# Target Debye temperature in crystals of four elements: candidate search

The question is which of 13 crystals of four elements reaches a Debye temperature of 308.0 K within 20.0 K. Calculations with MACE-MPA-0 in MACE address one candidate at a time. Known mean atomic mass for all candidates:

| candidate | mean atomic mass (u) |
|---|---|
| LiGaSiO4 (C2/m) | 24.1 |
| Hf2TiTaO8 (P2) | 59.5 |
| TiSi2SnO8 (Pm) | 29.2 |
| HfNb3Si3Ge (Pm) | 76.8 |
| ZrTiPb2O6 (Pmm2) | 64.9 |
| Si6GeSnC4 (P1) | 34.0 |
| Ga2In2Sb3As (Amm2) | 101.2 |
| GaInBi2O6 (R3) | 69.8 |
| CaTiSO2 (P3m1) | 30.4 |
| AlCuSn2O6 (R3) | 42.4 |
| MgHfAl2O6 (R3) | 35.3 |
| Ba2ZnHgO4 (P4/mmm) | 75.6 |
| Al2InCuO4 (P-6m2) | 37.0 |

Earlier results for crystals of four elements show that those with a higher mean atomic mass mostly have a lower Debye temperature. This guides the choice of candidates. Al2InCuO4 is calculated first: 553.1 K. Too high. Next is GaInBi2O6, with the higher mean atomic mass of 69.8 u, giving 313.3 K. This crystal matches the target of 308.0 K. The search ends after two runs.